**Volume per atom of ZrSiC2 (P3m1) as a function of biaxial strain in the (0001) plane**

At which biaxial strain in the (0001) plane does the volume per atom of ZrSiC2 (P3m1) reach 12.799 Å³, within 0.050 Å³? Calculations with r2SCAN in VASP answer this. The runs are limited to -4.5, -3, -1.5 and 0 %.

The search begins with a run at 0 %, which gives 13.366 Å³. The value so far is too high. We know that stretching a crystal usually gives it more volume. This points to −1.5 % as the next setting. It gives 13.153 Å³.

A linear estimate from the last two runs points to about −4.0 %. We run at −4.5 %, the closest setting available. The result is 12.670 Å³. By a linear estimate, the target lies at about −3.7 %. The next run is at −3 %, the nearest available setting. It yields 12.921 Å³. Between −4.5 % and −3 % the result passes the target of 12.799 Å³. Still, neither setting comes within the tolerance. We report −3 %, with 12.921 Å³, as the closest. The target would be reached at about −3.7 % on a straight line between them.